**Target density of Si7Sn9 (P3m1): scan in biaxial strain in the (0001) plane**

Target: density of Si7Sn9 (P3m1) equal to 4.58 g/cm³ (tolerance 0.01 g/cm³). Varied: biaxial strain in the (0001) plane. Method: MACE-MPA-0, MACE. Calculations are available only at -1.5, -0.75, 0, +0.75 and +1.5 %.

A first calculation at −1.5 % gives 4.70 g/cm³. 0 % is chosen next. The value so far is too high, and stretching a crystal usually lowers its density. The run with 0 % gives 4.62 g/cm³. Fitting a straight line to the last two results puts the target near +0.75 %. The run at +0.75 %, the closest available setting, gives 4.59 g/cm³. This is within the tolerance, and the search ends.